# Crystals that contain platinum screened for a given density

Sought is a crystal among 12 crystals that contain platinum whose density is 19.71 g/cm³ (within 0.40 g/cm³). Candidates are calculated one after the other with PBE, using the unnamed plane-wave code. The mean atomic mass is already known for each candidate and is listed below.

| candidate | mean atomic mass (u) |
|---|---|
| PtH3 (Cu3Au type) | 50 |
| PtB3 (P-3m1) | 57 |
| PtGe3 (Cu3Au type) | 103 |
| Pd4Pt (I4/mmm) | 124 |
| Pt2Ir (P6/mmm) | 194 |
| Pt2Se3 (P-3m1) | 125 |
| PtS2 (P4_2/mnm) | 86 |
| Pt2B2Cl (P4mm) | 89 |
| FePt4 (P6_3/mmc) | 167 |
| PtRu3 (Pm-3n) | 125 |
| TiPt (CsCl type) | 121 |
| BePt (rock salt) | 102 |

Earlier results for crystals that contain platinum show that those with a higher mean atomic mass mostly have a higher density. This was used to guide the choice of candidates.

The first candidate is Pt2Se3, for which 9.62 g/cm³ is obtained. Too low a value is found, so the search moves to a higher mean atomic mass. For Pt2Ir, with 194 u, 19.51 g/cm³ is obtained. This crystal is therefore the one that was sought, and the search ends after two runs.